NbWTe4 (single layer): determination of the biaxial strain in its plane that yields a specified film height

At which biaxial strain in its plane does NbWTe4 (single layer) attain a film height of 3.675 Å, within 0.006 Å? The question was addressed by a series of PET-OMat-S calculations in UPET. Runs can be carried out at 0, +1, +2 and +3 % and at no other settings.

An initial calculation at 0 % resulted in 3.801 Å. A value that was too high was obtained with the first run, which used an extreme setting. Settings on one side only are left to be tried. +2 % was run next and yielded 3.712 Å. From a straight line through the last two points, the target is expected at approximately +2.8 %, so the nearest available setting, +3 %, was used next, giving 3.674 Å. This lies within the tolerance, and the search was completed.

The following table collects every run described in this section, ordered as they were made.

| strain (%) | height (Å) |
|---|---|
| 0 | 3.801 |
| 2 | 3.712 |
| 3 | 3.674 |